Among 13 crystals that contain silicon, we look for one with a band gap of 3.7 eV within 0.3 eV. The band gap is calculated for one candidate at a time with DD-r2SCANH in VASP. Before these calculations, the structures were relaxed with HSE06. The mean atomic mass is available for all candidates and appears in the following table.

```
candidate     structure  mean atomic mass (u)
Nb2Co2SiGe        P-4m2                 67.40
SiO2              I-42d                 20.03
ZnSiP2            I-42d                 38.85
ZnCu2SiS4        Pmn2_1                 43.60
MgMnCu4Si2S8         Pm                 40.38
MgCu2SiS4        Pmn2_1                 38.47
CaAu2SiS4          I222                 73.79
Si3N4              P31c                 20.04
MgSiO3             Cmcm                 20.08
ZnSiAs2           I-42d                 60.83
SiO2             P3_221                 20.03
SiS2              I-42d                 30.74
SrAu2SiS4          I222                 79.74
```

For crystals that contain silicon, earlier results link the mean atomic mass to the band gap. Those with a higher mean atomic mass mostly have a smaller band gap. The search makes use of this trend.

1. The first calculation, for SiS2, gives 5.0 eV.
2. The value lies above the target. The next choice is MgMnCu4Si2S8, with a higher mean atomic mass of 40.38 u. It gives 2.9 eV.
3. From a straight line through the last two results, the target lies at a mean atomic mass of about 36.71 u. The next candidate is MgCu2SiS4, with 38.47 u. Its result is 3.3 eV.

By the search rule and the results so far, the wanted crystal should have a mean atomic mass from 30.74 u to 38.47 u. Among the untried candidates, none has a mean atomic mass in this range. The search therefore ends here. The closest result is 3.3 eV, obtained for MgCu2SiS4.